# Identifying a crystal with a target shear modulus among crystals of space group Cmmm that contain nitrogen

We sought, among 10 crystals of space group Cmmm that contain nitrogen, a crystal with a shear modulus of 170.61 GPa to within 2.00 GPa. Candidates were calculated one after another with PBEsol using the unnamed plane-wave code. Values of the volume per atom from earlier calculations are collected for all candidates in the following table.

| candidate | volume per atom (Å³) |
|---|---|
| Zr3HfN4 | 11.700 |
| Ti2NbVN4 | 9.392 |
| Y2Sc4AlGaN8 | 11.550 |
| Ti2NbMoN4 | 9.763 |
| Y3HfN4 | 13.393 |
| Ti2TaNbN4 | 9.949 |
| YSc4GaN6 | 11.519 |
| ZrHf2NbN4 | 11.263 |
| ZrTiN | 13.850 |
| ZrHf3N4 | 11.505 |

Among crystals of space group Cmmm that contain nitrogen, a larger volume per atom has mostly been found together with a lower shear modulus in earlier results, and the selection of candidates was guided accordingly.

We began with Ti2NbVN4, for which the shear modulus is 185.26 GPa. With the value above the target, the search moved to Ti2TaNbN4, a crystal with a larger volume per atom (9.949 Å³), which gives 183.74 GPa. To lower the result, we selected a crystal with a larger volume per atom: ZrHf2NbN4, at 11.263 Å³. Its calculation yields 165.09 GPa. With the target set at 170.61 GPa, the search did not yield a matching crystal. The rule applied throughout, together with the results obtained, constrains the volume per atom of the wanted crystal to lie between 9.949 Å³ and 11.263 Å³. None of the candidates not yet examined falls in this window, and the best approximation remains ZrHf2NbN4, with 165.09 GPa.